In this exercise we ask at which pressure the mean nearest-neighbour distance of Ge2PbC (P3m1) reaches 2.1975 Å, within 0.0007 Å. We answer the question with LDA calculations in GPAW. For this task, the runs have been set up at 0, 0.5, 1, 1.5 and 2 GPa and at no other settings.

We begin with a run at 1 GPa, which gives 2.2012 Å. Since the value is too high and pressure usually brings the atoms closer together, there is no need to test settings on the other side. The next run, at 1.5 GPa, produces 2.1975 Å. This result is within the tolerance, which completes the search.